Among 14 crystals that contain oxygen, one is sought whose effective electron mass equals 0.55 mₑ to within 0.03 mₑ. Candidates are calculated in turn with PBEsol+D3, using SIESTA. The table below gives, for each candidate, the band gap obtained in earlier calculations.

```
candidate	structure	band gap (eV)
NaClO3	P2_1/m	4.7
Ca6Si2SO	C2/m	0.5
BaSrO4	I422	2.3
LiIO4	I4_1/a	1.0
MgZn2CdO4	P1	0.8
CaSiO3	cubic perovskite	3.8
MgSn3O4	Amm2	0.7
BSbO4	P6_422	1.9
Mg2Zn3O5	R3m	1.5
GaCuO2	R-3m	0.9
Mg3Zn3SeO5	R32	0.9
K2BiSbO6	R3	1.5
AlBiO3	cubic perovskite	1.5
La2SO2	P-3m1	3.0
```

Within crystals that contain oxygen, earlier calculations show that a larger effective electron mass mostly accompanies a larger band gap. Candidates are chosen with this in mind.

AlBiO3 is calculated first and gives 0.19 mₑ.

This is too low, so a crystal with a larger band gap is taken next: BSbO4, whose band gap is 1.9 eV. It gives 0.39 mₑ.

A straight line through the preceding two results points to a band gap of about 2.2 eV. The candidate nearest this value is BaSrO4 (2.3 eV), for which 0.58 mₑ is obtained.

Since this result is within the tolerance, the crystal in question is the one looked for.